The question was which of 11 crystals that contain bromine would reach a band gap of 4.959 eV, to within 0.200 eV. To answer it, the band gap was calculated for one candidate after another with HSE06, using VASP. The crystal structures used here had been relaxed beforehand with PBE.

For all candidates, the mean atomic mass was already available, as shown in the table.

```
candidate,mean atomic mass (u)
CsBaBr2Cl (P4/mmm),93.1
KBr (CsCl type),59.5
Na4Br3Cl (Pm-3m),45.9
SrBrF (P4/nmm),62.2
Na2YAuBr6 (Fm-3m),81.1
SrMgBr4 (P4/mmm),71.9
Li4BrCl3 (R-3m),26.8
KScBr4 (Cmmm),67.3
Cu3I2Br (Imm2),87.4
RbGeIBr2 (P4/mmm),89.0
Rb2ScAgBr6 (Fm-3m),80.3
```

Earlier results showed a trend for crystals that contain bromine: those with a higher mean atomic mass mostly had a smaller band gap. This guided which candidate was tried.

1. The first calculation was for SrMgBr4, and the result was 2.975 eV.
2. This was too low, so a crystal with a lower mean atomic mass was chosen next: Na4Br3Cl, whose mean atomic mass was 45.9 u. It gave 5.509 eV.
3. The value was too high. The next candidate therefore had a higher mean atomic mass: KBr, with 59.5 u, which gave 5.065 eV.

Since this was close enough to 4.959 eV, this crystal was the one looked for and the search ended after three runs.